Tuning the strain normal to the plane of FeC5O5 (C2/c) by biaxial strain in the (100) plane

The question here is which biaxial strain in the (100) plane gives FeC5O5 (C2/c) a strain normal to the plane of 1.2 %, within 0.1 %, and we settled it with PET-MAD-S 1.6+D3(BJ) calculations in UPET 0.3.1. Calculations are available only at -2.4, -1.2, +1.2 and +2.4 %, so the answer is limited to these settings.

At +2.4 %, the starting point, the result is -1.3 %. The value so far is too low, and since a crystal that is stretched in a plane usually gets thinner across it, the next run moved to -1.2 %, which gave 0.5 %. By a linear estimate from the last two results the target lies near -2.6 %, so the next run was at -2.4 %, the closest available, giving 1.2 %. That is close enough to the target, 1.2 %, and the search stops here after three runs.